Which of 9 crystals that contain iridium has a volume per atom of 11.08 Å³, within 0.50 Å³? I calculate the volume per atom candidate by candidate with PBE+U in VASP.

The candidates and their known mean atomic masses:

```
candidate,mean atomic mass (u)
Sr7FeIr2O12 (R32),56.6
Eu2Al9Ir3 (Cmcm),80.2
Sr2VIrO6 (C2/m),51.4
Gd2Ir3Pb5 (Cmc2_1),192.7
Eu2RhIrGe2 (Pmc2_1),124.1
Eu2In8Ir (P4/mmm),128.6
La2CoIrO6 (P2_1/c),62.5
Eu2Zn3Ir (P6_3/mmc),115.4
Mn4Ir2O9 (P-3c1),49.9
```

Guide for the search: among crystals that contain iridium, earlier results show that a higher mean atomic mass mostly comes with a larger volume per atom.

1. The first candidate is Eu2In8Ir, which gives 25.73 Å³.
2. With the result above the target, I go to a lower mean atomic mass and calculate Mn4Ir2O9 (49.9 u). It gives 11.41 Å³.

With this crystal the target is met, and I end the search after two runs.